### Searching crystals that contain tellurium for a target density

Looking among 11 crystals that contain tellurium for a density of 5.7 g/cm³ within 0.2 g/cm³. Density is calculated for one candidate at a time, with PBE+D3(BJ) in GPAW 26.7.0.

Mean atomic mass is known for all candidates and listed here:

| candidate | structure | mean atomic mass (u) |
|---|---|---|
| AlGa2In5Te3Se5 | Pm | 94.89 |
| Mo2TeSe2S | P3m1 | 84.92 |
| GaInTeSe | P-3m1 | 97.78 |
| Nb4SiTe4 | Pbam | 101.12 |
| HfPtTe2Se2 | Pm | 131.12 |
| Al8Te3Se3S2 | Pm | 56.23 |
| Ga2HgTe4 | I-4 | 121.49 |
| Hf4TeSe6S | Pm | 112.29 |
| TiSnTe2S2 | P3m1 | 80.98 |
| SnTeSe | P6_3mc | 108.43 |
| Mg2TeSe | P-4m2 | 63.80 |

In earlier results for crystals that contain tellurium, the density is mostly higher when the mean atomic mass is higher. This is used to pick candidates. Start with SnTeSe. Its density is 6.6 g/cm³. The result is too high, so AlGa2In5Te3Se5 follows, its mean atomic mass lower at 94.89 u. Result 5.3 g/cm³. Linear estimate from the last two results: mean atomic mass about 99.06 u. Closest remaining is GaInTeSe, at 97.78 u, giving 5.5 g/cm³. This crystal meets the target of 5.7 g/cm³ within tolerance. Search ends.